Screening crystals that contain indium by effective electron mass

One of 10 crystals that contain indium is to be found whose effective electron mass is 0.215 mₑ, to within 0.010 mₑ. LAK calculations in VASP 6.6.1 treat one candidate at a time. Structures had been relaxed with PBEsol before these calculations. Earlier calculations give the minimum direct gap of each candidate:

| candidate | structure | minimum direct gap (eV) |
|---|---|---|
| AlGaInAs3 | P3m1 | 1.009 |
| In7AsP6 | R3m | 1.301 |
| Ga3InP4 | R3m | 1.919 |
| YGa2InO6 | P-3m1 | 3.078 |
| AlIn6As2P5 | R3m | 1.358 |
| ScGa2InO6 | P-3m1 | 3.226 |
| ScInN2 | R3m | 2.053 |
| In3BN4 | Pm | 0.643 |
| Sc2AlIn2N5 | R3m | 2.282 |
| In4As3P | R3m | 0.784 |

Guide: among crystals that contain indium, earlier results link a larger minimum direct gap with a larger effective electron mass in most cases.

The search starts with Sc2AlIn2N5, which gives 0.513 mₑ. Since the value is too high, the next candidate has a smaller minimum direct gap: In3BN4, with 0.643 eV. Result: 0.123 mₑ. Drawing a straight line through the last two results gives a minimum direct gap of about 1.030 eV. The closest remaining crystal is AlGaInAs3, at 1.009 eV, with 0.087 mₑ. AlGaInAs3 does not follow the guide, as its result moved away from the target. So more than minimum direct gap matters, and the search continues. To raise the result, the next crystal has a larger minimum direct gap: Ga3InP4, 1.919 eV, giving 0.213 mₑ. This matches the target of 0.215 mₑ, so this crystal is the one sought. The search ends after four runs.